Here is how I found the pressure at which V2S5 (Cmmm) has a volume per atom of 21.435 Å³, to within 0.030 Å³. All runs were done with MACE-MPA-0 in MACE. Runs are possible only at 0, 0.5, 1 and 1.5 GPa, so that is the set of settings to choose from.

I started at 0 GPa and got 21.510 Å³. Since the value was too high and pressure lowers the volume per atom, the sensible next step was 0.5 GPa. It gave 21.349 Å³. The search ended without a match. The target of 21.435 Å³ lies between the results for the neighbouring settings 0 GPa and 0.5 GPa, but neither comes within the tolerance. 0 GPa is the closer one, giving 21.510 Å³. Interpolating linearly between the two, the target would be reached at about 0.23 GPa.